Which share of S replaced by As gives MgS (rock salt) the lattice parameter a we want

Goal: find the share of S replaced by As at which the lattice parameter a of MgS (rock salt) is 5.2225 Å, give or take 0.0020 Å. The calculations are done with r2SCAN in the unnamed code. Runs can only be done at the following settings: 0, 3.7, 6.25 and 12.5 %.

The first result, at 3.7 %, is 5.2172 Å. That falls short of the target. To see which way to go we need a second run, at 6.25 %, and it gives 5.2257 Å. The search ends without a match. The target of 5.2225 Å lies between the results for 3.7 % and 6.25 %, which are neighbouring settings, but neither result is within the tolerance. The closest is 6.25 % with 5.2257 Å. A straight line between the two results would reach the target at about 5.3 %.